The task is to pick out, from 15 crystals of four elements, a crystal whose effective hole mass is 1.11 mₑ within 0.04 mₑ. Each candidate is calculated in turn with PBE, using CP2K 2026.2.

The table below lists the band gap for each candidate, taken from earlier calculations.

```
candidate    structure  band gap (eV)
YScTa2O8            P2            4.2
Sc3GaIn2N6          Cm            1.6
ZrHfPb2O6         P4mm            2.2
Zn5Te2SeS2        Imm2            1.0
Zn2Cd2SeS3        P3m1            1.1
InHgAsS3            Cc            0.8
CsTlBrCl          P4mm            3.0
Al2Ga6As7P          Cm            0.5
YGa2BN4             Pm            0.9
MgGeAsP            P-4            0.9
ScAl2Ga3As6       P3m1            0.7
K6TaNbSe8           R3            1.8
ScGaInN3          Imm2            1.0
Cs2AgAsCl6       Fm-3m            1.3
LuScAl2O6        P-3m1            3.8
```

In earlier results for crystals of four elements, the ones with a larger band gap were mostly also the ones with a larger effective hole mass, and that guided the order of the search. The first candidate was ScAl2Ga3As6, with an effective hole mass of 0.24 mₑ. The value is too low, so the next choice was ZrHfPb2O6, whose band gap is larger at 2.2 eV. It came out at 0.56 mₑ. Since the result is below the target, I moved to a larger band gap and took CsTlBrCl (3.0 eV), which gave 0.63 mₑ. The result lies below the target. The next candidate was LuScAl2O6, with a larger band gap of 3.8 eV, and it gave 1.15 mₑ. That matches the target of 1.11 mₑ within the tolerance, so this is the crystal I was looking for. It took four runs to find it.